Take SrSb2O6 (P-31m). We change its strain along [0001] under uniaxial stress until the effective hole mass is 3.480 mₑ, within 0.020 mₑ. The calculations are PBEsol, done in VASP. The catch is that runs exist for -3, -2, -1 and 0 % and for nothing in between.

Start with 0 %. The value comes out at 3.617 mₑ. With the extreme setting yielding an excessive value in the first run, the remaining candidates all lie on a single side. The subsequent calculation at -1 % returns 3.485 mₑ. That result falls inside the tolerance. The search ends here, with two runs in total.